Calculations with PBEsol in the unnamed code are performed on one candidate at a time to find which of 13 crystals of space group Cmmm has a longitudinal speed of sound of 7.104 km/s, within 0.100 km/s.

Known values of the mean atomic mass for the candidates are collected in the following table.

| candidate | mean atomic mass (u) |
|---|---|
| NbMo | 94.43 |
| Mo5B6 | 49.51 |
| YSc2F9 | 29.15 |
| NbWSi2Ge2 | 79.70 |
| Y3HfN4 | 62.65 |
| CrIn2TeO8 | 44.77 |
| ZrHf2N | 115.55 |
| Ta2S5 | 74.60 |
| NbMoSi4 | 50.20 |
| Al4Ni3Pt | 59.89 |
| Al3PtRu2 | 79.69 |
| VIrO4 | 51.19 |
| Ti6CoNi2W3 | 84.59 |

Earlier results for crystals of space group Cmmm show that those with a higher mean atomic mass mostly have a lower longitudinal speed of sound. This trend was used to guide the choice of candidates.

A value of 6.885 km/s is found for the first candidate, VIrO4. To raise the result, a crystal with a lower mean atomic mass is selected: CrIn2TeO8 (44.77 u). Its calculation yields 6.657 km/s. The result for CrIn2TeO8 moved away from the target, contrary to the rule of thumb, so the mean atomic mass alone does not decide the outcome. The search is nevertheless continued. To raise the result, a crystal with a lower mean atomic mass is selected: YSc2F9 (29.15 u). Its calculation yields 7.079 km/s. The target of 7.104 km/s is reached within the tolerance, and the search was completed after three runs with this crystal.